**Which of the platinum-doped crystals has the wanted change in volume per atom**

Which of these 11 platinum-doped crystals has a change in volume per atom of 0.57 %, within 0.08 %? I answered this with PET-OMat-S calculations in UPET, one candidate after another. The distance to the site's neighbours of each candidate is known from earlier calculations:

| candidate | crystal structure | defect | mean distance to neighbours (Å) |
|---|---|---|---|
| CrIr3 | Cu3Au type | Pt-doped, cell of 32 atoms | 2.72 |
| NiCuS2 | P3m1 | Pt-doped, cell of 36 atoms | 2.35 |
| InPd5As | P4/mmm | Pt-doped, cell of 28 atoms | 2.87 |
| NbAl2Ru | I-4m2 | Pt-doped, cell of 32 atoms | 2.81 |
| Fe7Co | Im-3m | Pt-doped, cell of 32 atoms | 2.55 |
| GeO2 | P4_2/mnm | Pt-doped, cell of 24 atoms | 2.00 |
| Ti4Co7Ge6 | Im-3m | Pt-doped, cell of 34 atoms | 2.50 |
| NiPdSiGe | P2_1 | Pt-doped, cell of 32 atoms | 2.66 |
| NaCoO2 | P6_3/mmc | Pt-doped, cell of 32 atoms | 2.04 |
| BaPd2As2 | I4/mmm | Pt-doped, cell of 25 atoms | 2.56 |
| Co2NiSi6 | I4/mmm | Pt-doped, cell of 45 atoms | 2.47 |

In earlier results for platinum-doped crystals, the distance to the site's neighbours and the change in volume per atom mostly move in opposite directions, with a larger distance to the site's neighbours usually meaning a smaller change in volume per atom. This guides my choice.

1. The first candidate is Pt-doped NiPdSiGe, and its change in volume per atom comes out as 1.50 %.
2. Too high, so I move to a larger distance to the site's neighbours and pick Pt-doped InPd5As (2.87 Å). The result is 0.06 %.
3. Drawing a straight line through the two most recent results, the target corresponds to a distance to the site's neighbours of roughly 2.80 Å. Of the candidates left, Pt-doped NbAl2Ru (2.81 Å) is nearest, and its result is 0.62 %.

This crystal meets the target within the tolerance, and I stopped after three runs.